Calculations with PBEsol in the unnamed code were made to find at which biaxial strain in its plane the mean nearest-neighbour distance of ZrHfTaSe6 (single layer) would come to 2.6120 Å, with a tolerance of 0.0006 Å. Calculations could be performed at -0.75, 0, +0.75 and +1.5 %, and at these settings alone.

The search began at 0 %, where the value came out at 2.6161 Å. The current result was too high. As stretching a crystal usually moves its atoms apart, the setting was moved to -0.75 %, where the value came out at 2.6120 Å. With this value inside the tolerance, the search was complete after two runs.